The goal is a maximum zone-centre phonon frequency without LO shift of 483 cm⁻¹ for Si (Ia-3), give or take 2 cm⁻¹. The question is what biaxial strain in the (001) plane gets there. We use LDA calculations in SIESTA 5.4.2 to find out. Runs were possible at a fixed set of settings only. These were -2, -1, +1 and +2 %.

A first calculation at -2 % gives 502 cm⁻¹. With +1 %, the value is 464 cm⁻¹. This setting comes next because the first run, at one end of the range, gave a value that was too high. Only one side was left to try. Draw a straight line through the last two points. It reaches the target near -0.5 %. At -1 %, the nearest option, the result is 483 cm⁻¹. This is close enough to the target of 483 cm⁻¹. The search stops after three runs.

Below is a list of every run, from first to last.

```
strain (%)	max. phonon at Γ, no LO shift (cm⁻¹)
-2	502
1	464
-1	483
```